**Finding the share of O replaced by Cl at which Ta2O5 (Cmmm) reaches a set lattice parameter b**

Which share of O replaced by Cl brings the lattice parameter b of Ta2O5 (Cmmm) to 12.954 Å, within 0.010 Å? Calculations with PET-OMat-S, done in UPET, settle this. The available settings are 0, 5, 10 and 20 %. No other setting can be run.

At 5 %, the first run gives 13.135 Å. The result lies above the target. A second run at 20 % is needed to find the direction. It gives 12.893 Å.

Between 5 % and 20 % the value crosses the target. A run at 10 % follows and gives 12.960 Å. At 10 %, the result is 12.960 Å. The target is met after three runs.